Among 11 crystals of space group Cm, I looked for one with a band gap of 1.3 eV, within 0.1 eV, calculating the band gap with PBE in CP2K for one candidate at a time.

The known values of mean atomic mass for the candidates are these:

| candidate | mean atomic mass (u) |
|---|---|
| WSiGe | 94.9 |
| Si3Ge3Sn2 | 67.4 |
| Ga2AsP | 61.3 |
| Al3BiO6 | 38.6 |
| AlNiCu | 49.7 |
| HfTiW2N4O4 | 59.5 |
| Ta5VC2N4 | 86.3 |
| YScGa2N4 | 41.2 |
| Ca3Ti2SnO9 | 31.9 |
| Sc2HfGeO7 | 41.2 |
| MnHg5Te4Se2 | 143.9 |

The search was guided by a trend seen in earlier results for crystals of space group Cm, namely that a higher mean atomic mass mostly comes with a smaller band gap. The first candidate was HfTiW2N4O4, for which the band gap came out as 1.1 eV. This value is too low. A lower mean atomic mass was called for, so I chose AlNiCu, at 49.7 u, which gave 0.0 eV. Against the rule of thumb, AlNiCu took the value away from the target, which shows that the mean atomic mass is not all that counts. The search continued from there. To bring the value up, the next crystal needed a lower mean atomic mass. I took Ca3Ti2SnO9, with 31.9 u, and the result was 2.8 eV. As the value was too high, I moved to YScGa2N4, whose mean atomic mass of 41.2 u is higher. It gave 1.3 eV. This crystal is therefore the one sought, found after four runs.